We sought the biaxial strain in the (001) plane at which the strain normal to the plane of HfTiSi2Ge2 (F222) reaches 0.562 %, within 0.100 %. The strain normal to the plane was calculated with PBE in Quantum ESPRESSO. Only -2.4, -1.2, +1.2 and +2.4 % are available as settings for the runs.

We started at +1.2 %. This gives −0.533 %.

It is known that a crystal that is stretched in a plane usually gets thinner across it. The result so far was too low, so the next setting was −1.2 %. This gave 0.501 %.

The result is close enough to 0.562 %, so no further runs were needed.